Calculations with PET-OMat-S in UPET were used to find at which biaxial strain in the (001) plane the density of ZrO2 (P4_2/nmc) came to 5.713 g/cm³, within 0.010 g/cm³. No runs were possible at settings other than 0, +1, +2 and +3 %.

The first calculation was done at 0 % and gave 5.901 g/cm³.

The value so far was too high. Since stretching a crystal usually lowers its density, the next run used +2 %, which gave 5.716 g/cm³. The run at +2 % gave 5.716 g/cm³, close enough to 5.713 g/cm³, so no further runs were made. The search took two runs.